## The mean nearest-neighbour distance of CrRe2 (P-3m1) as a function of biaxial strain in the (10-10) plane

The question here concerns CrRe2 (P-3m1): for what biaxial strain in the (10-10) plane is its mean nearest-neighbour distance equal to 2.577 Å, within 0.004 Å? I address it with LDA, as implemented in VASP. Calculations are available only at the following settings: -2.4, -1.2, 0, +1.2 and +2.4 %.

At 0 %, the starting point, the result is 2.603 Å.

The value so far is too high. Since stretching a crystal usually moves its atoms apart, I move to -2.4 %, which gives 2.549 Å.

A linear estimate from the last two results places the target near -1.2 %. I therefore ran at -1.2 %, the closest setting available, which gives 2.577 Å.

With this result inside the tolerance, no further runs are needed. The search took three runs.